At which share of P replaced by Sb does the density of LiZnP (half-Heusler) reach 5.1 g/cm³, within 0.1 g/cm³? Calculations with PBEsol in SIESTA 5.4.2 answer this. The available settings are 0, 25, 50, 75 and 100 %, and no other values can be run.

We start at 50 %. The result is 4.6 g/cm³. Since the result is too low and one point alone does not give a direction, a second run follows at 100 %. The result is 5.2 g/cm³. The search is therefore complete after two runs, with the result within the tolerance.